# Selecting films with (010) faces by their surface energy: a worked example

Among 11 films with (010) faces, we look for a surface energy of 1.03 J/m² with a tolerance of 0.04 J/m². The surface energy of each candidate is calculated with PET-MAD-S 1.6+D3(BJ) in UPET 0.3.1, one at a time. Each candidate's mean nearest-neighbour distance is known from earlier calculations. The values are:

```json
[
  {"candidate": "Sb2Te2Se(010)", "crystal structure": "C2/m", "film": "6.3 Å", "mean nearest-neighbour distance (Å)": 2.7137},
  {"candidate": "Al2In2AsN3(010)", "crystal structure": "Cm", "film": "3.5 Å", "mean nearest-neighbour distance (Å)": 1.9322},
  {"candidate": "NaLi2Sc3N3Cl3(010)", "crystal structure": "Cm", "film": "10.0 Å", "mean nearest-neighbour distance (Å)": 2.1687},
  {"candidate": "BaGa2As2(010)", "crystal structure": "P2_1/c", "film": "15.2 Å", "mean nearest-neighbour distance (Å)": 2.5937},
  {"candidate": "RbInBr4(010)", "crystal structure": "P2_1/c", "film": "7.2 Å", "mean nearest-neighbour distance (Å)": 2.6865},
  {"candidate": "AlGa5P6(010)", "crystal structure": "Cm", "film": "11.5 Å", "mean nearest-neighbour distance (Å)": 2.3283},
  {"candidate": "AlGaSe3(010)", "crystal structure": "Cm", "film": "5.7 Å", "mean nearest-neighbour distance (Å)": 2.3632},
  {"candidate": "AlGa3Bi2As2(010)", "crystal structure": "Cm", "film": "4.3 Å", "mean nearest-neighbour distance (Å)": 2.4904},
  {"candidate": "GaIn4As5(010)", "crystal structure": "Imm2", "film": "10.8 Å", "mean nearest-neighbour distance (Å)": 2.5586},
  {"candidate": "Al5SbAs3P(010)", "crystal structure": "Imm2", "film": "4.1 Å", "mean nearest-neighbour distance (Å)": 2.3925},
  {"candidate": "SiGeO4(010)", "crystal structure": "Cmmm", "film": "6.1 Å", "mean nearest-neighbour distance (Å)": 1.7691}
]
```

The choice is guided by earlier results for films with (010) faces. In these, the crystals with a larger mean nearest-neighbour distance mostly have a lower surface energy. We start with NaLi2Sc3N3Cl3(010), which gives 1.43 J/m². Too high. Following the rule of thumb, we pick AlGa3Bi2As2(010), with a larger mean nearest-neighbour distance of 2.4904 Å. The result is 0.52 J/m². Linear estimate: a mean nearest-neighbour distance of about 2.3101 Å. Nearest candidate left: AlGa5P6(010), with 2.3283 Å. Result: 1.03 J/m². The value is within the tolerance. This crystal is therefore the one sought, and the search ends after three runs.